This section finds the strain along [0001] under uniaxial stress giving Ti4AlCoN2 (P-6m2) a density of 5.15 g/cm³, within 0.01 g/cm³, using r2SCAN calculations in VASP. No runs are provided outside the set -3, -1.5, 0, +1.5 and +3 %.

The search starts at +3 %, which gives 5.06 g/cm³.

+1.5 % is chosen next. The value so far is too low, and stretching a crystal usually lowers its density. The run with +1.5 % gives 5.11 g/cm³.

Fitting a straight line to the last two results puts the target near +0.3 %. The run at 0 %, the closest available setting, gives 5.15 g/cm³.

That lies within the tolerance, so no further runs are made.